Target: a lattice parameter c of 18.14 Å ± 0.04 Å for In6SbAs2P3 (P-4m2), by adjusting the pressure. Calculations: GFN1-xTB, tblite 0.8.0. Runs are restricted to 0, 2, 4, 6 and 8 GPa, and no other settings can be requested.

A first run at 2 GPa yields 18.03 Å. So far the result is too low. It is known that pressure usually shortens the lattice parameters, so 0 GPa is the next setting to try. It gives 18.23 Å. Between 0 GPa and 2 GPa there is no further setting, and the target 18.14 Å lies between their results. Neither is within the tolerance. The closest result is 18.23 Å, from 0 GPa. Interpolating linearly, the target would be met at about 0.9 GPa.